**Screening crystals of space group C2/c for a wanted value of density**

I search 16 crystals of space group C2/c for a density of 4.01 g/cm³, allowing 0.20 g/cm³. One candidate at a time, I compute the density with PET-OMAD-S in UPET 0.3.1.

Known in advance is the mean atomic mass of each candidate, as follows.

```
candidate	mean atomic mass (u)
Al2Ge2O7	28
AuSb4	137
TiSiGe	50
AuPt3	196
Ga2Ge2O7	36
GeO2	35
NaBiO2	66
Cd2P3I	74
ScBiS2	80
KSbS2	56
ScAlGaN3	31
Al2O3	20
HfSnS4	71
Ga2O3	37
In2O3	56
MgAg2	80
```

Earlier results for crystals of space group C2/c show that those with a higher mean atomic mass mostly have a higher density. I use this to choose the next candidate. For MgAg2, my first candidate, I obtain 7.74 g/cm³. The value is too high, so the next candidate is Ga2O3, with a lower mean atomic mass of 37 u. It yields 4.79 g/cm³. The straight line through the last two results crosses the target at a mean atomic mass of about 26 u. I therefore calculate Al2Ge2O7 (28 u), which gives 4.06 g/cm³. With this I have found the crystal for the target of 4.01 g/cm³ after three runs.